### How the biaxial strain in the (001) plane must be set to reach the wanted volume per atom in Mn2AlAu (Pmmm)

Find the biaxial strain in the (001) plane that brings the volume per atom of Mn2AlAu (Pmmm) to 15.12 Å³ within 0.03 Å³. Calculations use PET-OMat-S in UPET. Calculations can only be run at the following settings: -1.5, -0.75, 0, +0.75 and +1.5 %.

At 0 % the result is 14.84 Å³. At present the value is too low. It is known that stretching a crystal usually gives it more volume, so the search moves to +1.5 %. This gives 15.14 Å³. Result: +1.5 % gives 15.14 Å³, which meets the target. Two runs were needed in all.